AlFe (CsCl type): pressure required for a given density

This report covers a search for the pressure that gives AlFe (CsCl type) a density of 6.105 g/cm³ within 0.010 g/cm³, based on CHGNet 0.3.0 calculations in the chgnet package. Calculations are restricted to the settings 0, 2.5, 5 and 7.5 GPa.

Run 1 at 0 GPa: 5.816 g/cm³. The result so far is too low, and pressure raises the density. On that basis the search continues with 5 GPa, which returns 6.035 g/cm³. The last two runs, joined by a straight line, point to roughly 6.6 GPa. Run at 7.5 GPa: 6.098 g/cm³. The search ends here, since the result is close enough to the target. Total: three runs.